This section describes a search for the biaxial strain in the (0001) plane that brings the mean nearest-neighbour distance of Li3Sb (P6_3/mmc) to 2.77 Å, within a tolerance of 0.01 Å. All runs used rSCAN in GPAW. Only the settings 0, +1.2, +2.4 and +3.6 % are accessible in these calculations.

We started at 0 %, which gives 2.71 Å.

At this point the value is too low. It is known that stretching a crystal usually moves its atoms apart. Following this, we chose +2.4 %, which gives 2.75 Å.

A straight line through the last two runs reaches the target at about +3.6 %. The nearest available setting is +3.6 %, which gives 2.77 Å.

This is within the tolerance of the target, and the search ends here.

To make the procedure easier to follow, the runs described above are listed here in the order they were made.

| strain (%) | mean nearest-neighbour distance (Å) |
|---|---|
| 0 | 2.71 |
| 2.4 | 2.75 |
| 3.6 | 2.77 |